# The thickness of a film with (001) faces that gives Ca2Sn (Pnma) a chosen surface energy

The task is to find a thickness of a film with (001) faces for Ca2Sn (Pnma). At that thickness of a film with (001) faces, the surface energy should be 0.783 J/m², within 0.008 J/m². Calculations with PBE in VASP answer this. The settings at which a calculation may be performed are restricted to 4.8, 9.6, 14.4 and 19.2 Å.

The first run is at 9.6 Å. It gives 0.923 J/m². This is too high. One run does not show which way to go. So the second run is at 19.2 Å. It gives 0.953 J/m². The result got worse. The search turns around to 4.8 Å. The value there is 0.788 J/m². The target is met within the tolerance. That ends the search after three runs.